The question is which of 9 crystals that contain zirconium has an effective electron mass equal to 0.496 mₑ to within 0.040 mₑ. Candidates are calculated one after another with mBJ, using VASP 6.6.1. Structures used in these calculations had been relaxed with PBE. Values of minimum direct gap for all candidates are available from earlier calculations and are given in the table.

\begin{tabular}{lr}
\hline
candidate & minimum direct gap (eV) \\
\hline
Mg2ZrGeO6 (R3) & 5.55 \\
Zr2Pb2Se5S (Amm2) & 0.61 \\
ZrGeSn2O8 (Pmm2) & 2.28 \\
Zr3Hf2O10 (R-3m) & 4.95 \\
ZrO2 (P4\_2/nmc) & 5.03 \\
ZrTiGe2O6 (I4mm) & 3.33 \\
ZrHf3O8 (P-4m2) & 5.40 \\
Sr3Zr2HfO9 (P4/mmm) & 4.78 \\
ZrSnPb2O6 (P4mm) & 3.38 \\
\hline
\end{tabular}

The choice is guided by earlier results for crystals that contain zirconium: in these, the effective electron mass is mostly larger where the minimum direct gap is larger.

Run 1, ZrHf3O8: 1.721 mₑ. Since the value exceeds the target, the search moves to a smaller minimum direct gap. Zr2Pb2Se5S, at 0.61 eV, gives 0.536 mₑ. Zr2Pb2Se5S meets the target with 0.536 mₑ. The search required two runs.